**A search of crystals that contain iron for a given net spin moment per atom**

Which of 14 crystals that contain iron reaches a net spin moment per atom of 0.31 μB, within 0.06 μB? Candidates are calculated one after another with PBE in VASP 6.6.1.

Earlier calculations provide the following mean nearest-neighbour distances for the candidates.

| candidate | mean nearest-neighbour distance (Å) |
|---|---|
| Fe2PCl (P-4m2) | 2.2673 |
| Fe3CoNi2 (P4/mmm) | 2.5170 |
| SrFeS2N (P4/mmm) | 2.2954 |
| FeNiPdPt (Cmmm) | 2.6018 |
| Fe2CoNi3 (C2) | 2.4783 |
| FeCoB2 (Pmc2_1) | 1.9595 |
| HfFeNi (Imma) | 2.5759 |
| MnFeCoNi2 (Pm) | 2.4720 |
| Sr3ZnFe2O6 (P4/mmm) | 2.1500 |
| Nb6Fe7 (R-3m) | 2.5650 |
| TiFe2RuO6 (R3) | 1.9366 |
| TiFeO3 (R-3) | 1.9348 |
| Fe2Pd (Fmmm) | 2.6157 |
| TiFeCoCu (P4mm) | 2.5155 |

Among crystals that contain iron, a larger mean nearest-neighbour distance has mostly gone with a larger net spin moment per atom in earlier results. The search uses this to choose candidates.

First run: TiFeCoCu, giving 0.68 μB. To bring the value down, Fe2PCl (mean nearest-neighbour distance 2.2673 Å, so smaller) is tried: 1.02 μB. Fe2PCl does not follow the rule of thumb. Its result moved away from the target, so mean nearest-neighbour distance alone does not decide. TiFe2RuO6 follows, chosen for its smaller mean nearest-neighbour distance of 1.9366 Å. Result: 0.00 μB. Estimating linearly, the target corresponds to a mean nearest-neighbour distance of about 2.0371 Å. FeCoB2, at 1.9595 Å, is run next and gives 0.27 μB. With this result inside the tolerance, this crystal is the answer. The search ends.